For a set of 13 films that contain tellurium, the task is to find one with an electron affinity of 3.979 eV, within 0.040 eV. Candidates are calculated one by one with PBEsol in VASP. The band gap of each candidate is known from earlier calculations and is listed in the table below.

| candidate | crystal structure | film | band gap (eV) |
|---|---|---|---|
| NaInTe2(101) | I4/mcm | 8.1 Å | 1.08 |
| Cd2TeSe(11-20) | P3m1 | 4.5 Å | 2.20 |
| Hg5TeSe2S2(100) | Imm2 | 4.3 Å | 0.86 |
| ZnHgTeSe(11-20) | P3m1 | 12.9 Å | 0.66 |
| Zn2Cd2Te3Se(11-20) | – | 9 Å, Se at the surface | 1.44 |
| RbK2In3Te6(101) | – | 8 Å, K at the surface | 1.36 |
| Mg3HgTe3S(11-20) | P3m1 | 8.9 Å | 1.70 |
| CdTe(110) | zinc blende | 7.0 Å | 1.50 |
| Sc2TeSe2(100) | I-4m2 | 4.1 Å | 1.28 |
| IrSbTe(010) | Pca2_1 | 12.8 Å | 0.38 |
| AlInTe3(0001) | R-3 | 19.5 Å | 0.15 |
| MgHg2Te3(100) | I-4m2 | 6.9 Å | 1.06 |
| Cd2TeS(110) | – | 9 Å, S at the surface | 0.99 |

Earlier results for films that contain tellurium show that those with a larger band gap mostly have a smaller electron affinity. This was used to guide the choice of the next candidate.

For the first candidate, NaInTe2(101), the result is 3.882 eV. Too low, so a crystal with a smaller band gap is tried: Cd2TeS(110), at 0.99 eV, which gives 4.540 eV. The value lies above the target. The next candidate, MgHg2Te3(100), has a larger band gap of 1.06 eV and gives 4.019 eV. MgHg2Te3(100) meets the target with 4.019 eV, after three runs.